Goal for MnCoSn2 (Heusler): find the biaxial strain in the (111) plane at which its density of states near the Fermi level reaches 0.73 states/eV per atom, within 0.04 states/eV per atom. We calculate this with WC in FLEUR. The crystal structures were relaxed beforehand with PBEsol. The available settings are limited to -2.4, -1.6, -0.8 and 0 %, and the answer must be sought among these.

Run 1 at 0 % gives 1.49 states/eV per atom. Since the first run already used an extreme setting and its value was too high, the search can only move one way. -1.6 % is next and gives 1.13 states/eV per atom.

Good direction, too small a step. Going further to -2.4 % gives 0.74 states/eV per atom. This falls within the tolerance of the target, and the search ends after three runs.